**Matching a required formation energy within a set of crystals that contain tantalum**

The search is for a crystal among 16 crystals that contain tantalum whose formation energy is -0.28 eV/atom within 0.04 eV/atom. Calculations with PET-OMat-S in UPET 0.3.1 are done for one candidate at a time.

The following table lists the previously calculated mean nearest-neighbour distance of each candidate.

```
candidate       structure  mean nearest-neighbour distance (Å)
Ta2NbGe6             C222                                2.681
TaAlW               P-6m2                                2.698
TiTaWC3              C2/m                                2.185
TaNb7N8              Fmm2                                2.236
Ti2TaAl2W3             C2                                2.585
TaTlPt       half-Heusler                                2.737
Li3TaTe2Se2          Cmm2                                2.545
Ta4Al3Co8Ag        I4/mmm                                2.523
Ta2NbMo3           P4/mmm                                2.798
Ta2SiGe            Pmc2_1                                2.585
TaNb3N4             P-6m2                                2.222
TaNi3                Pmmn                                2.532
TaNb2W3              C2/m                                2.766
Ta2Nb3N5               C2                                2.232
TaNbCN                 Cm                                2.240
TaNbCo6            P4/mmm                                2.572
```

Previous results on crystals that contain tantalum were used as a guide. For these, a larger mean nearest-neighbour distance has mostly been accompanied by a higher formation energy.

For TaNb7N8, taken as the first candidate, -1.15 eV/atom is obtained. This is too low, so a crystal with a larger mean nearest-neighbour distance is taken next: Ta2NbGe6, with a mean nearest-neighbour distance of 2.681 Å. It gives -0.27 eV/atom. With the target of -0.28 eV/atom matched within tolerance, the search ends at this crystal after two runs.